This section looks for the strain along [0001] under uniaxial stress at which the minimum direct gap of InAlN2 (R3m) comes to 0.37 eV (to within 0.01 eV). The calculations use PBE in VASP. A run may be requested at -1.6, -0.8, 0, +0.8 and +1.6 %, but not at any other setting.

Starting at 0 %, we obtain 0.50 eV. That is too high, and one run does not show which way to go, so a second run is made at -1.6 %. It gives 0.60 eV.

Drawing a straight line through the last two results, we expect the target at about +2.08 %. The nearest setting we can use is +1.6 %. It gives 0.38 eV. The result falls within the tolerance, so no further runs are needed. In all, three runs were made.